The aim is to find which of 15 crystals of two elements has a maximum zone-centre phonon frequency without LO shift of 302.6 cm⁻¹, within 10.0 cm⁻¹. The maximum zone-centre phonon frequency without LO shift is calculated with PBEsol in VASP 6.6.1, one candidate at a time.

The mean nearest-neighbour distance of each candidate is already known from earlier calculations and is listed in the table below.

| candidate | mean nearest-neighbour distance (Å) |
|---|---|
| CaGe2 (CdI2 type) | 2.6884 |
| ScP (zinc blende) | 2.5430 |
| NiAs (NiAs type) | 2.4199 |
| Al3Au (Cu3Au type) | 2.8379 |
| TaMo3 (Cmmm) | 2.7042 |
| NiRu3 (P-6m2) | 2.5715 |
| NaSn2 (I4/mmm) | 3.1712 |
| HfSi2 (Cmcm) | 2.5536 |
| TiSi (P4/nmm) | 2.6807 |
| LuAg2 (I4/mmm) | 2.9456 |
| ZnO (zinc blende) | 1.9741 |
| SnBi3 (R-3m) | 3.1370 |
| Li2Se (antifluorite) | 2.5750 |
| HfZn3 (Cu3Au type) | 2.8100 |
| CoB4 (Pnnm) | 1.7698 |

Among crystals of two elements, a larger mean nearest-neighbour distance has mostly gone together with a lower maximum zone-centre phonon frequency without LO shift in earlier results, and the search uses this as a guide. The first calculation, for HfSi2, yields a maximum zone-centre phonon frequency without LO shift of 446.6 cm⁻¹. Since the last result is too high, Al3Au is chosen next for its larger mean nearest-neighbour distance of 2.8379 Å. The calculation gives 297.8 cm⁻¹. This is the crystal the search was looking for, so no further candidates need to be checked.